## Crystals of four elements: a search by band gap

Which of 11 crystals of four elements has a band gap of 2.5 eV, within 0.1 eV? The band gap is calculated for one candidate at a time, with PBE+D3(BJ) in CP2K. Before these calculations, the structures were relaxed with r2SCAN. The candidates and their known mean atomic mass are listed here.

| candidate | mean atomic mass (u) |
|---|---|
| Al2B4PN5 (P3m1) | 16.5 |
| AlIn5SbAs5 (Pm) | 91.5 |
| MgCd2Te2S (Imm2) | 89.4 |
| Zn3TeSeS (P3m1) | 72.5 |
| SiGeSn2O8 (Pmmm) | 38.8 |
| Al2GaAsP2 (Cm) | 43.4 |
| Sr2MgSn2O7 (P-42_1m) | 45.7 |
| Cd3Hg2Se2S3 (R3m) | 99.3 |
| Ba2H3Se6N (P-62m) | 63.8 |
| K2NaAlF6 (Fm-3m) | 24.2 |
| La2Al4Cu3Ag3 (Amm2) | 75.0 |

The rule for crystals of four elements is simple. A higher mean atomic mass mostly comes with a smaller band gap. So mean atomic mass guides the search. The calculation for Zn3TeSeS comes first. It gives a band gap of 0.4 eV. That is too low. So a crystal with a lower mean atomic mass is next: Sr2MgSn2O7, with 45.7 u. It gives 2.5 eV. So this is the crystal we wanted. It meets 2.5 eV.